The aim here is to find at which share of Zn replaced by Cd the band gap of Mg4Zn3O7 (C2/m) comes to 0.982 eV, within 0.070 eV. I answer this with PBEsol calculations in SIESTA. I took the crystal structures from earlier relaxations performed with r2SCAN. Calculations can be carried out only at the following settings: 0, 33.3, 66.7 and 100 %.

The initial calculation at 0 % resulted in 2.313 eV. Starting from an extreme setting gave a value that was too high. With every remaining setting on one side, 33.3 % was tried next, and the result was 1.632 eV. The last two runs, joined by a straight line, point to about 65 %. At 66.7 %, the closest available setting, I obtained 1.205 eV. The result approached the target but did not reach it. Going on to 100 % gave 0.968 eV. This is close enough to 0.982 eV to fall within the tolerance, so no further runs were needed.